At which biaxial strain in the (001) plane does the density of Li2MnO3 (C2/m) come to 3.98 g/cm³, within 0.02 g/cm³? Calculations with LDA in VASP give the answer. Results can be looked up for the settings -3, -1.5, 0, +1.5 and +3 %, but not for any intermediate setting.

Starting at -1.5 %, we obtain 4.25 g/cm³. The value so far is too high. Since stretching a crystal usually lowers its density, the next run moves to +1.5 %, which gives 4.06 g/cm³. A straight line through the last two runs reaches the target at about +2.8 %. The nearest setting available is +3 %, which gives 3.97 g/cm³. This is within the tolerance, so the search stops here.